Which biaxial strain in the (010) plane brings the density of VW2CN2 (Cm) to 12.6 g/cm³, within 0.1 g/cm³? The answer is sought with PBEsol in VASP. Calculations are available only at the following settings: -3, -1.5, 0, +1.5 and +3 %.

A first calculation at 0 % yields 13.2 g/cm³.
So far the result is too high. It is known that stretching a crystal usually lowers its density. The search therefore continues with +1.5 % and obtains 12.9 g/cm³.
A straight line through the last two runs reaches the target at about +3.0 %. The nearest available setting is +3 %, which gives 12.6 g/cm³.
The result is close enough to the target of 12.6 g/cm³, and the search stops here.